**A wanted minimum direct gap among crystals that contain selenium: work so far**

The task is to find, among 9 crystals that contain selenium, a crystal whose minimum direct gap is 0.60 eV to within 0.05 eV. Each candidate is calculated separately using CP2K with PBE.

The candidates are listed below with their known values of mean atomic mass.

```
candidate             mean atomic mass (u)
Li6Hf2Se7 (C2/c)                      63.4
Sc2SeC (R3m)                          45.2
KSe3Br (R3m)                          71.2
NaLi2TiCuSe4 (P-42m)                  51.6
KNbSe3 (R3m)                          73.8
Zn3Cd2Te3Se2 (R3m)                    96.2
ZnCd4Te3Se2 (Imm2)                   105.6
Cd7HgSe8 (P3m1)                      101.2
Pb6Se5S (P2/m)                       139.2
```

Earlier results for crystals that contain selenium show that those with a higher mean atomic mass mostly have a smaller minimum direct gap, and I used this to guide my choice.

The first candidate is ZnCd4Te3Se2, with a minimum direct gap of 0.42 eV. The value is too low. So the next pick is Cd7HgSe8, whose mean atomic mass is lower, at 101.2 u. It gives 0.17 eV. The rule of thumb failed for Cd7HgSe8, whose result moved away from the target. The mean atomic mass alone does not settle it, so the search continues. Since the result is too low, I moved to KNbSe3, whose mean atomic mass is lower at 73.8 u. The result is 0.60 eV. This is the crystal I was looking for, so the search ends after three runs.